Using SCAN in VASP 6.6.1, the minimum direct gap is calculated candidate by candidate until one of the 8 crystals that contain boron comes within 0.10 eV of 0.93 eV. The mean atomic mass is already known for every candidate and is listed below.

| candidate | structure | mean atomic mass (u) |
|---|---|---|
| AlB2PN2 | P3m1 | 17.9 |
| ScGaB2N4 | P-42m | 24.0 |
| In2BP3 | P3m1 | 55.6 |
| RbZn2BBr2O3 | R32 | 48.3 |
| B2SbAs | P-4m2 | 54.6 |
| GaBAs2 | P-4m2 | 57.6 |
| B2O3 | Cmc2_1 | 13.9 |
| AlBN2 | R3m | 16.5 |

For crystals that contain boron, earlier results suggest that the minimum direct gap is mostly smaller where the mean atomic mass is higher. Candidates are chosen with this in mind. First in line is B2O3, with a minimum direct gap of 9.60 eV. With the result too high, GaBAs2 follows, having a higher mean atomic mass of 57.6 u. It gives 0.91 eV. The search ends here, since this crystal meets the target of 0.93 eV.